Which of 10 crystals that contain arsenic has an effective electron mass of 0.44 mₑ, within 0.02 mₑ? The effective electron mass is calculated with r2SCAN in the unnamed plane-wave code, one candidate at a time. For each candidate, previous calculations provide the band gap, as shown below.

\begin{tabular}{lrr}
\hline
candidate & structure & band gap (eV) \\
\hline
In4SbAsP2 & I-42m & 0.33 \\
Al3Ga2As5 & R3m & 1.48 \\
Al7Sb6As & R3m & 0.82 \\
Al3InSb3As & R3m & 0.86 \\
SrCa2As2 & P-3m1 & 1.91 \\
V4Fe4BiAs3 & P-43m & 0.53 \\
Al7As5P2 & R3m & 1.74 \\
Sr6Li2SbAsO12 & R-3 & 3.83 \\
Ga3CuAs2Se2 & P-4m2 & 0.30 \\
Al4Sb3As & P-43m & 1.15 \\
\hline
\end{tabular}

Previous calculations on crystals that contain arsenic show a tendency for the effective electron mass to be larger when the band gap is larger, and this informs the selection.

1. The calculation for Al3Ga2As5, the first candidate, gives an effective electron mass of 0.10 mₑ.
2. As the value is below the target, Sr6Li2SbAsO12 is tried next, having a larger band gap (3.83 eV). It yields 0.45 mₑ.

This lies within the tolerance of the target, and the crystal is the one looked for. The search ends after two runs.